### A target elastic constant C44 among crystals that contain carbon

Among 12 crystals that contain carbon, we look for one whose elastic constant C44 is 64 GPa, to within 4 GPa. Each candidate is calculated in turn with PET-MAD-S 1.6, using UPET 0.3.1. For each candidate, the volume per atom is already known from previous calculations, and the table below gathers them.

```
candidate	structure	volume per atom (Å³)
TiRuWC	P-6m2	12.637
ZrHfCN	P3m1	12.364
Hf2TaNbC4	P4/mmm	11.736
TiTa2CN2	P-6m2	10.602
TaNbC2	P4/mmm	11.204
ZrNb4C2N3	R-3m	11.359
TiNbCN	P4/mmm	10.503
Ti2VC3	I4/mmm	9.835
Ti2WSiC2	P6_3mc	11.919
VWCS	R3m	12.536
Si5Ge5Sn2C2	R3m	19.817
Na2Mg2CS	P4mm	18.235
```

Within crystals that contain carbon, earlier results show a larger volume per atom mostly paired with a lower elastic constant C44, and this is what guides the choice here.

The search starts with Si5Ge5Sn2C2. Its elastic constant C44 is 45 GPa. This is too low, so the next candidate should have a smaller volume per atom: Na2Mg2CS, with a volume per atom of 18.235 Å³. It gives 14 GPa. Against expectation, Na2Mg2CS ends up further from the target. The volume per atom is a guide, not a law, and the search continues. Since the value is too low, the next candidate is TiRuWC, with a smaller volume per atom of 12.637 Å³. Its result is 65 GPa. This crystal satisfies the search, which ends here after three runs.